We have 14 crystals of space group P-42_1c and want the one whose band gap is 4.193 eV, give or take 0.100 eV. Each candidate is calculated separately with PBEsol in VASP. The formation energy of every candidate is available from previous calculations, listed below.

```
candidate  formation energy (eV/atom)
Na3PSe4                         -0.74
Sc4Te                           -0.42
In4S                            -0.07
Sc2O3                           -3.45
Na3PS4                          -0.91
Pd4S                            -0.23
Na3AsS4                         -0.77
Ga4Te                            0.06
Bi2O3                           -1.27
In2O3                           -1.47
Na3AsSe4                        -0.68
In4Te                            0.00
Pd4Se                           -0.17
Y2O3                            -3.45
```

Among crystals of space group P-42_1c, a higher formation energy has mostly gone together with a smaller band gap in earlier results, and we can use that to pick candidates.

The first candidate is In4S, and its band gap comes out at 0.000 eV. To bring the value up, the next candidate needs a lower formation energy. That is Sc2O3, with -3.45 eV/atom, which gives 4.166 eV. So this crystal is the one, found after two runs.